This section finds the pressure that gives AlB5N6 (Amm2) a density of 2.36 g/cm³. The tolerance is 0.02 g/cm³. PBE+D3(BJ) calculations in VASP are used. Only the settings 0, 1.5, 3 and 4.5 GPa can be used.

At 1.5 GPa, the first run gives 2.42 g/cm³. The value so far is too high. Since pressure raises the density, the next setting is 0 GPa. It gives 2.32 g/cm³. 0 GPa and 1.5 GPa are neighbours, and the target of 2.36 g/cm³ falls between their results. Neither is within the tolerance. No setting meets the target. The nearest result is 2.32 g/cm³, from 0 GPa. Linear interpolation puts the target at about 0.6 GPa.